Target: a change in volume per atom of -2.5 % (tolerance 0.2 %) for CoCuAu (P3m1), adjusted through the pressure. Method: PBEsol, SIESTA 5.4.2. Calculations are available only at 2.5, 5, 7.5 and 10 GPa.

The first run, at 2.5 GPa, gives -1.3 %.

A value that is too high at the very end of the range leaves only the settings on one side to be tried, and the search accordingly moved to 7.5 GPa, where the result was -3.7 %.

Drawing a straight line through the last two points places the target at about 5.0 GPa. The run at 5 GPa, the nearest available setting, gives -2.5 %.

With this result inside the tolerance, the search is complete. It required three runs.

The runs described above are listed below in the order in which they were performed.

```
pressure (GPa)  change in volume (%)
2.5                             -1.3
7.5                             -3.7
5                               -2.5
```